## Finding the pressure that gives WAsO4 (I4_1/a) a target lattice parameter c

At which pressure does the lattice parameter c of WAsO4 (I4_1/a) reach 10.254 Å, within 0.040 Å? Calculations with PBEsol in VASP answer this. Calculations are available only at the following settings: 0, 2, 4 and 8 GPa.

A first calculation at 8 GPa yields 9.723 Å. So far the result is too low. It is known that pressure usually shortens the lattice parameters. The search therefore continues with 2 GPa and obtains 10.378 Å. The last two runs, joined by a straight line, point to about 3.1 GPa. The run at 4 GPa, the nearest setting, gives 10.226 Å. The search is complete, since the result now meets the target of 10.254 Å within the tolerance. It used three runs.

All runs from this section are collected in the following table in the order they were carried out.

| pressure (GPa) | c (Å) |
|---|---|
| 8 | 9.723 |
| 2 | 10.378 |
| 4 | 10.226 |